# Biaxial strain in its plane as a handle on the ionisation energy of MoO2 (single layer)

For MoO2 (single layer), we want the biaxial strain in its plane that gives an ionisation energy of 6.65 eV within 0.01 eV. Calculations with PBE in SIESTA settle this. Keep in mind that runs can be done only at 0, +1, +2 and +4 %.

The search begins with a run at +1 %, which gives 6.56 eV. We are below the target and cannot yet tell which way to move, so we run at +4 %. The result is 6.38 eV. A linear estimate from the last two runs puts the target near -0.5 %. We run at 0 %, the closest setting available, and get 6.65 eV. That is within the tolerance, which ends the search after three runs.